### Biaxial strain in the (0001) plane needed for Li3P (P6_3/mmc) to reach a target band gap

The objective was a band gap of 0.68 eV (tolerance 0.01 eV) for Li3P (P6_3/mmc), adjusted through the biaxial strain in the (0001) plane. Runs were done in Quantum ESPRESSO with PBEsol. Runs were restricted to 0, +1, +2 and +3 %.

A first calculation at 0 % returned 0.60 eV.
The search started from an end setting, where the value was found to be too low. This left settings on one side only. +1 % followed and yielded 0.65 eV.
By linear estimate from the two latest runs, the target lay near +1.6 %. The next run used +2 % and gave 0.70 eV.
Although 0.68 eV fell between the results for +1 % and +2 %, neither was within the tolerance, and these two settings were adjacent. The closest run was +2 %, which gave 0.70 eV. By linear interpolation, the target corresponded to about +1.6 %.